Which of 9 crystals of three elements has a reflectance at 589 nm of 10.47 %, within 0.50 %? The reflectance at 589 nm is calculated with TASK in VASP, one candidate at a time. Relaxation of the structures had been done with r2SCAN ahead of these runs.

From earlier calculations, each candidate has a known band gap:

| candidate | structure | band gap (eV) |
|---|---|---|
| BaSnO3 | cubic perovskite | 2.25 |
| Si3Sn3N8 | Pm | 2.64 |
| SrNbO3 | R-3c | 0.00 |
| W3MoO12 | I4mm | 1.03 |
| Ba3PdO4 | I4/mmm | 2.49 |
| Ta2ZnO6 | P4_2/mnm | 4.01 |
| LaAlO3 | R-3c | 5.21 |
| Mn3MoO6 | R-3 | 0.54 |
| LaSO | Cmce | 2.29 |

For crystals of three elements, a larger band gap has mostly gone with a lower reflectance at 589 nm in earlier results. The choice is guided by that.

For Si3Sn3N8, the first candidate, the reflectance at 589 nm is 12.73 %. Since the result exceeds the target, Ta2ZnO6 follows, with a larger band gap of 4.01 eV, and yields 13.78 %. Contrary to the rule of thumb, Ta2ZnO6 takes the result away from the target, showing that band gap is not the whole story. Searching continues. With the value too high, LaAlO3 is tried next for its larger band gap of 5.21 eV. Result: 10.74 %. This is the crystal that was looked for. It meets 10.47 %, and the search needed three runs.